**Si3Ge3N8 (C2): determination of the share of Si replaced by Sn that yields a specified band gap**

Calculations with PBE in Quantum ESPRESSO 7.5 were used to establish at which share of Si replaced by Sn the band gap of Si3Ge3N8 (C2) comes to 0.4 eV, with a tolerance of 0.1 eV. Calculations are available only at 0, 33.3, 66.7 and 100 %.

At 66.7 %, the first calculation yielded 1.1 eV. The value exceeds the target, and with a single point the direction of change is unknown. A second calculation at 0 % gave 2.8 eV.

A linear estimate from the last two results places the target near 94 %. The closest available setting is 100 %, which gave 0.4 eV. This lies within the tolerance, and the search was completed.